**Searching among crystals that contain indium for a crystal with a prescribed minimum direct gap**

Which of 10 crystals that contain indium has a minimum direct gap of 3.059 eV, to within 0.080 eV? To answer this, the minimum direct gap is calculated candidate by candidate with PBE0+D3(BJ), using the unnamed code. All calculations start from crystal structures that had been relaxed beforehand with PBE. The following table lists the mean atomic mass of each candidate, which is already known.

```
candidate   structure  mean atomic mass (u)
Ga3InSb4          R3m                 101.4
KInSe2          I-42d                  78.0
Y2ScInN4        I-4m2                  49.2
In3AsP2          P3m1                  80.2
LiInSe2         I-42d                  69.9
In2O3            C2/m                  55.5
Sc2Ga3InN6         Cm                  41.5
Zn2Al3InO8         Cm                  32.5
Ga3InAs4          R3m                  78.0
InCuSe2         I-42d                  84.1
```

Since earlier results for crystals that contain indium show a smaller minimum direct gap mostly accompanying a higher mean atomic mass, this relation serves as a guide in the search.

1. The calculation for KInSe2, the first candidate, yields 2.881 eV.
2. This is too low, so the next candidate should have a lower mean atomic mass. We choose LiInSe2, whose mean atomic mass is 69.9 u, and obtain 3.101 eV.

This lies within the tolerance around the target of 3.059 eV, so this crystal is the one sought, found after two runs.